# Finding the strain along a shortest lattice vector under uniaxial stress that gives VReS4 (single layer) a chosen minimum direct gap

At which strain along a shortest lattice vector under uniaxial stress does the minimum direct gap of VReS4 (single layer) reach 1.345 eV, within 0.010 eV? Calculations with r2SCAN in VASP 6.6.1 answer this. Runs can be made at 0, +1.5, +3 and +4.5 % only.

The first run is made at 0 %. The result is 1.410 eV.

A result that is too high at an extreme setting leaves settings on one side only. The search therefore continued with +3 %. This run gave 1.287 eV.

A straight line through the last two runs reaches the target at about +1.6 %. The nearest available setting is +1.5 %. It gives 1.352 eV.

The target is reached at +1.5 %, with 1.352 eV.